The task is to find the biaxial strain in the (0001) plane at which GaCuO2 (R3m) has a volume per atom of 11.604 Å³. A result within 0.030 Å³ counts. We use PBEsol in VASP. Our choice is limited to -3, -1.5, 0, +1.5 and +3 %. Any other setting is outside what we can compute.

First try: 0 %. This gives 11.873 Å³.
Physics tells us that stretching a crystal usually gives it more volume. The value is too high, so we step to -1.5 %. The result is 11.743 Å³.
A linear estimate from the last two runs puts the target near -3.1 %. We take the closest setting we have, -3 %. The result is 11.620 Å³.
This is close enough to the target of 11.604 Å³. We stop here.